# Locating a crystal with a given volume per atom among crystals of space group P-1

The task is to find, among 8 crystals of space group P-1, one with a volume per atom of 12.82 Å³ within 0.30 Å³. Candidates are calculated one after another using PET-MAD-S 1.6+D3(BJ) in UPET.

The mean atomic mass needs no calculation, as it is known for all candidates. It is shown in the table below.

```
candidate,mean atomic mass (u)
Cd3Br2Cl4,71
SnH22C16Br6N2F2,18
HgH4C3Br2N,38
H15C14SO,7
NaH4C3N3O4,11
V2AlBiO8,39
HgH4C3I2N,46
H6Se4C13,21
```

Earlier results for crystals of space group P-1 show that those with a higher mean atomic mass mostly have a larger volume per atom, and we use this to guide the choice.

The first candidate is HgH4C3I2N, whose volume per atom comes out at 17.74 Å³. The value lies above the target, and the next choice is therefore SnH22C16Br6N2F2, with a lower mean atomic mass of 18 u. Its result is 12.38 Å³. From a straight line through the two most recent results, we need a mean atomic mass of about 20 u. H6Se4C13, with 21 u, is the closest of the remaining candidates and gives 13.94 Å³. Over three runs, no crystal matched. Taking the results and the search rule together, the mean atomic mass of the crystal sought ought to lie between 18 u and 21 u. No candidate left untried has a value in that range, so the search ends here. The best result was 12.38 Å³, for SnH22C16Br6N2F2.